The lattice parameter b of B6AsP5 (Cm) was to be brought to 3.2627 Å, within 0.0002 Å, by choice of the share of P replaced by Si. The runs used GFN1-xTB in tblite. Only the settings 0, 6.67, 10 and 20 % were available for the runs.

At 6.67 %, the first run gave 3.2597 Å. The value was too low. With only one run, the direction was unknown, so a second run followed at 10 %, giving 3.2627 Å. The result fell within the tolerance, and no further runs were needed.